For AlGa2In2As5 (Cm), the strain along [001] under uniaxial stress is to be found at which the band gap equals 0.60 eV within 0.01 eV. To this end, a series of calculations is performed in VASP with r2SCAN. Runs were possible at 0, +0.5, +1 and +1.5 % only, and the discussion below is confined to these settings.

A first run is made at 0 %, yielding 0.69 eV.

The value obtained at the extreme setting used first is too high. This leaves only the settings on one side to be examined, beginning with +1 %, for which the calculation gives 0.63 eV.

A straight line through the last two results reaches the target at about +1.50 %. The nearest available setting is +1.5 %, which gives 0.60 eV.

The result agrees with the target of 0.60 eV to within the tolerance, so no further runs are required.